To find a crystal among 11 films with (111) faces with a surface energy of 0.354 J/m² (within 0.070 J/m²), candidates were calculated one after another at the PET-OMat-S level using UPET. Earlier calculations provide the mean nearest-neighbour distance for every candidate, as summarized below.

\begin{tabular}{lrrr}
\hline
candidate & crystal structure & film & mean nearest-neighbour distance (Å) \\
\hline
K2WCl6(111) & Fm-3m & 11.5 Å & 2.6168 \\
Mo(111) & bcc & 7.3 Å & 2.5768 \\
Ba2Si(111) & antifluorite & 9.3 Å & 3.5029 \\
NiSi2(111) & fluorite & 12.4 Å & 2.3287 \\
CoPt3(111) & Cu3Au type & 8.8 Å & 2.6825 \\
K2PtBr6(111) & Fm-3m & 12.2 Å & 2.7355 \\
MgIn3(111) & Cu3Au type & 10.7 Å & 3.2306 \\
Ag(111) & fcc & 4.8 Å & 2.9343 \\
FePt3(111) & Cu3Au type & 4.5 Å & 2.6394 \\
Mn3Ge(111) & Cu3Au type & 8.3 Å & 2.5546 \\
TiZn3(111) & Cu3Au type & 6.7 Å & 2.7059 \\
\hline
\end{tabular}

The choice among the candidates is guided by earlier results for films with (111) faces, in which a larger mean nearest-neighbour distance mostly came with a lower surface energy.

The first candidate is Ba2Si(111), with a calculated surface energy of 0.266 J/m².

Being too low, this led us to a candidate with a smaller mean nearest-neighbour distance, namely MgIn3(111) (3.2306 Å), for which the calculation gives 0.339 J/m².

With this result, the search has found the crystal it was looking for, after two runs.